Biaxial strain in the (100) plane and the minimum direct gap of MgGeN2 (Pna2_1)

At which biaxial strain in the (100) plane does the minimum direct gap of MgGeN2 (Pna2_1) reach 2.60 eV, within 0.02 eV? Calculations with LDA in Quantum ESPRESSO answer this. We can compute results at 0, +1, +2 and +3 %, and at no other setting.

At 0 %, the first run yields 2.99 eV. The search started from an extreme setting. That run gave a value that was too high. All remaining settings therefore lie on one side. The next choice was +2 %, which gave 2.77 eV. A linear estimate from the last two runs points to about +3.5 %. We run the closest setting, +3 %, and get 2.61 eV. The run at +3 % gives 2.61 eV, close enough to 2.60 eV. In total, three runs were needed.